We want the biaxial strain in the (001) plane at which NbCoAgRh (Pmmm) has a Fermi velocity of 3.67 ×10⁵ m/s, to within 0.01 ×10⁵ m/s. The runs below use revTPSS in VASP 6.6.1. Structural relaxation was done separately, with r2SCAN, ahead of the calculations reported here. Only the settings 0, +1, +2 and +3 % can be used here, so any value in between has to be judged from these runs.

At 0 %, the result is 3.82 ×10⁵ m/s. Starting from an extreme setting, the first result was too high. Settings on that side are exhausted by definition, so we move inward to +1 %. The result there is 3.75 ×10⁵ m/s.

A linear estimate from the last two runs puts the target near +2.1 %. We run at +2 %, the closest available setting, and get 3.67 ×10⁵ m/s. That result is close enough to the target, and the search ends.